## Finding the biaxial strain in the (0001) plane that gives Re (hcp) a target strain normal to the plane

Calculations with EAM in LAMMPS 22 Jul 2025 are used to find the biaxial strain in the (0001) plane at which Re (hcp) has a strain normal to the plane of -0.707 %, within 0.200 %. The workflow accepts -2.4, -1.2, +1.2 and +2.4 % as settings and no others.

Starting at -1.2 %, the run returns 0.811 %. It is known that a crystal that is stretched in a plane usually gets thinner across it. As the value so far is too high, +2.4 % is the appropriate next setting. It yields -1.693 %. The last two runs define a straight line that meets the target at about +1.0 %. The nearest possible setting, +1.2 %, yields -0.835 %. This value is close enough to the target, and the search stops here.

The table below lists all runs described above, in the order in which they were made.

| strain (%) | normal strain (%) |
|---|---|
| -1.2 | 0.811 |
| 2.4 | -1.693 |
| 1.2 | -0.835 |